Tuning the strain normal to the plane of ZrTiO4 (Cmmm) through the biaxial strain in the (001) plane

The aim of this part of the work was to locate the biaxial strain in the (001) plane for which the strain normal to the plane of ZrTiO4 (Cmmm) equals 1.019 % within a tolerance of 0.100 %. The calculations were carried out with PBE in VASP. Since runs are possible only at -2, -1, +1 and +2 %, the answer is restricted to these values.

We began at +1 %, where the calculation yields -0.629 %. It is known that a crystal that is stretched in a plane usually gets thinner across it. As the current result was too low, this pointed to -1 % as the next setting, and the run there gave 0.684 %.

Because the value moved towards the target but fell short, we went on to -2 %, where the calculation yields 1.422 %. No available setting reached the target of 1.019 % within the tolerance. Although it lies between the results for the adjacent settings -2 % and -1 %, both miss it, with -1 % coming closest at 0.684 %. A straight line between the two results would reach the target at about -1.5 %.